### Searching crystals that contain scandium for a target band gap

The aim is to find, among 13 crystals that contain scandium, one with a band gap of 0.88 eV to within 0.20 eV. I compute the band gap for one candidate at a time using PBEsol in GPAW 26.7.0.

From earlier calculations, I have the following values of mean nearest-neighbour distance for the candidates.

| candidate | structure | mean nearest-neighbour distance (Å) |
|---|---|---|
| Sc3InB | Pm-3m | 2.5085 |
| ScAl2GaO6 | R3 | 1.9292 |
| Rb2ScTlCl6 | Fm-3m | 2.7908 |
| Sc4InN5 | I4/m | 2.1882 |
| Sc2GeSnO7 | Cm | 1.8837 |
| ScReC2 | P6_3/mmc | 2.1667 |
| ScZn2Al3O8 | R-3m | 1.9428 |
| YScAlN3 | Amm2 | 2.1321 |
| ScInN2 | R-3m | 2.2594 |
| ScGeSbTe4 | P2 | 2.8574 |
| ScCrGe2 | Cmcm | 2.4392 |
| Y2ScAlN4 | I4/mmm | 2.2644 |
| ScTaO4 | P2/c | 1.9554 |

Since earlier results for crystals that contain scandium mostly pair a larger mean nearest-neighbour distance with a smaller band gap, I use the mean nearest-neighbour distance to pick which candidate to try. I start with Sc2GeSnO7, whose band gap comes out as 3.49 eV. Since the value is too high, the next candidate should have a larger mean nearest-neighbour distance. I take Y2ScAlN4 (2.2644 Å), which yields 0.32 eV. From a linear estimate based on the last two results, I expect the target near a mean nearest-neighbour distance of 2.1971 Å. The nearest remaining candidate is Sc4InN5, at 2.1882 Å, which yields 0.92 eV. The value agrees with 0.88 eV within the tolerance, so this crystal is the answer to the search.